The biaxial strain in the (0001) plane at which Li2Ta3NbAg2O12 (R3) reaches the wanted strain normal to the plane

In this part we want to find the biaxial strain in the (0001) plane at which the strain normal to the plane of Li2Ta3NbAg2O12 (R3) reaches 1.359 %, within 0.100 %. To answer this we ran calculations with PBEsol in VASP. Our choice was restricted to the settings we could actually run, which were -1.6, -0.8, +0.8 and +1.6 %.

At +0.8 %, the result is -0.610 %. Our current value is too low. From physics we expect that a crystal that is stretched in a plane usually gets thinner across it. Following that, we chose -1.6 %, and it gave 1.328 %. That lies within the tolerance of the target, so no more runs are needed.